# Selection by elastic constant C11 within a set of crystals of space group P6_3/mmc

We sought to identify which of 14 crystals of space group P6_3/mmc has an elastic constant C11 of 380 GPa, to within 10 GPa, by calculating the elastic constant C11 of one candidate at a time with PET-OMat-S in UPET. Prior calculations have established the mean nearest-neighbour distance of all the candidates, and we summarise them as follows.

| candidate | mean nearest-neighbour distance (Å) |
|---|---|
| Na3P | 2.890 |
| Na3Bi | 3.208 |
| La2Sn | 3.335 |
| Ni3Pd | 2.515 |
| SrNiS3 | 2.460 |
| BaPtS3 | 2.598 |
| GaInSe3 | 2.634 |
| CsNiCl3 | 2.664 |
| Na3As | 2.966 |
| Na3Sb | 3.140 |
| ScTaC2 | 2.257 |
| AlMoN2 | 2.101 |
| Nb2AlN | 2.368 |
| Nb2RuC | 2.341 |

For crystals of space group P6_3/mmc, previous calculations indicate that those with a larger mean nearest-neighbour distance mostly have a lower elastic constant C11, and the next candidate was chosen on this basis.

We began with Na3P, for which the elastic constant C11 was calculated to be 47 GPa. To raise the value, a candidate with a smaller mean nearest-neighbour distance was selected. AlMoN2, with 2.101 Å, gave 513 GPa. A straight line through the last two results places the target at a mean nearest-neighbour distance of about 2.326 Å. Of the remaining candidates, Nb2RuC (2.341 Å) comes closest, and it gave 380 GPa. This crystal thus satisfies the target of 380 GPa and concludes the search.